# Screening point defects in crystals that contain silicon by substitution energy

The task is to find which of 10 point defects in crystals that contain silicon comes to a substitution energy of -2.27 eV, allowing 0.20 eV. The candidates are calculated with MACE-MPA-0 in MACE, one at a time.

From previous calculations, the change in volume per atom is known for all of the candidates. These values are collected in the table.

| candidate | crystal structure | defect | change in volume (%) |
|---|---|---|---|
| Si4GeC3 | P-43m | B-doped, cell of 32 atoms | -4.28 |
| SiGe2C | P3m1 | Ga-doped, cell of 36 atoms | -0.56 |
| Si2GeSn | P-4m2 | Bi-doped, +0.75% biaxial strain in the (001) plane, cell of 32 atoms | 0.33 |
| Si5Ge | P-3m1 | Al-doped, cell of 48 atoms | 0.41 |
| ZrTiCoSi2 | I-4m2 | Hf-doped, cell of 25 atoms | -0.21 |
| Al2SiO5 | P-1 | Mg-doped, cell of 32 atoms | 2.25 |
| Si3SnC4 | P-43m | Ga-doped, cell of 64 atoms | -0.80 |
| CrCo2Si | Heusler | Nb-doped, cell of 32 atoms | 1.61 |
| Co3NiSi8 | Pmmm | Fe-doped, cell of 24 atoms | 0.01 |
| ZrHfSi2 | P2_1/m | In-doped, cell of 32 atoms | 1.91 |

For point defects in crystals that contain silicon, previous calculations suggest that a larger change in volume per atom usually goes together with a higher substitution energy. The search made use of this trend.

1. For the first candidate, Fe-doped Co3NiSi8, the calculated substitution energy is 0.56 eV.
2. The value is too high. The next choice is therefore Ga-doped Si3SnC4, which has a smaller change in volume per atom of -0.80 %, and its result is -1.66 eV.
3. This is too high, so the next candidate has a smaller change in volume per atom: B-doped Si4GeC3, with -4.28 %. It gives -2.23 eV.

Since this lies within the tolerance, this crystal is the one being searched for.